### Tuning the density of TaFePb2O6 (Fm-3m) by biaxial strain in the (111) plane

The aim is to find the biaxial strain in the (111) plane that brings the density of TaFePb2O6 (Fm-3m) to 10.02 g/cm³, to within 0.02 g/cm³. Each run is a calculation with PBEsol in VASP 6.6.1. Calculations are available only at -2, 0, +1 and +2 %.

The first run, at 0 %, gives 9.78 g/cm³. So far the value is too low. It is known that stretching a crystal usually lowers its density, and this points to -2 % as the next setting. The calculation there gives 10.01 g/cm³. That is close enough to the target of 10.02 g/cm³, and the search stops here.